Mean nearest-neighbour distance of Al4SbAs2P (P3m1) as a function of thickness of a film with (11-20) faces

At which thickness of a film with (11-20) faces does the mean nearest-neighbour distance of Al4SbAs2P (P3m1) reach 2.3890 Å, within 0.0020 Å? We answer this with calculations using PET-MAD-S 1.6 in UPET. The available settings are 4.1, 6.1, 8.2 and 10.2 Å. Values between them cannot be run.

Starting at 8.2 Å, the calculation gives 2.4205 Å. This is too high. One run does not show which direction to go, so a second run is made at 4.1 Å. It gives 2.3883 Å. This result is within the tolerance, and the search ends after two runs.